Goal: among 13 films that contain boron, find one with an electron affinity of 3.1 eV (tolerance 0.1 eV). Each candidate is calculated separately in VASP at the HSE06 level. Relaxation of the structures was done separately, with PBE, before the runs listed here. Each candidate already has a calculated band gap. These are:

```
candidate           crystal structure                    film  band gap (eV)
BP(110)                   zinc blende                   9.6 Å          1.314
B2SbP(110)                          –   8 Å, P at the surface          0.764
AlB2AsP2(11-20)                  P3m1                   7.0 Å          1.508
InBPN(11-20)                      R3m                  10.2 Å          0.959
B6As2PN3(10-10)                  P31m                  13.4 Å          0.973
Al5B5Sb2As8(11-20)                  –  9 Å, Sb at the surface          1.027
AlGa2B2P5(11-20)                  R3m                   7.2 Å          1.662
RbBH4(001)                      F-43m                  13.9 Å          6.735
BN(10-10)                    wurtzite                   4.4 Å          5.517
In2B2SbP3(11-20)                    –  7 Å, Sb at the surface          0.966
AlBSbAs(11-20)                    R3m                   3.9 Å          1.960
AlB3N4(11-20)                    P3m1                   4.1 Å          2.953
B6P(0001)                        R-3m                   7.9 Å          2.240
```

Among films that contain boron, a larger band gap mostly goes with a smaller electron affinity, according to earlier results. The choice follows this.

For AlGa2B2P5(11-20), taken first, the electron affinity is 4.1 eV. The result is above target. Next comes AlB3N4(11-20), whose band gap is larger at 2.953 eV, and it gives 3.1 eV. Close enough to 3.1 eV, so this crystal is the answer. Stopped after two runs.